Minimum direct gap of crystals that contain cadmium: search for a target value

This search looked among 10 crystals that contain cadmium for one with a minimum direct gap of 2.943 eV, within 0.100 eV, calculating one candidate after another with PBE0@PBE in GPAW 26.7.0. The crystal structures had been relaxed with PBE beforehand.

For all candidates the mean atomic mass was known in advance:

| candidate | structure | mean atomic mass (u) |
|---|---|---|
| ZnCd2S3 | I-4m2 | 64.40 |
| Mg3CdS4 | P3m1 | 39.20 |
| CdTe | wurtzite | 120.00 |
| CdSnO3 | C2/m | 55.82 |
| Cd5Te2Se3 | Imm2 | 105.42 |
| CdAl2O4 | spinel | 32.91 |
| CdS | rock salt | 72.23 |
| Cd3Se2S | Cmc2_1 | 87.87 |
| Al2CdS4 | spinel | 42.09 |
| Cd8Te3Se3S2 | Pm | 98.94 |

The candidates were ordered using earlier results for crystals that contain cadmium: in those, a higher mean atomic mass mostly meant a smaller minimum direct gap.

The calculation for Cd8Te3Se3S2, taken first, gave 1.533 eV. The result was too low. Next came ZnCd2S3, with a lower mean atomic mass of 64.40 u, which gave 2.875 eV. The crystal sought had been found, after two runs.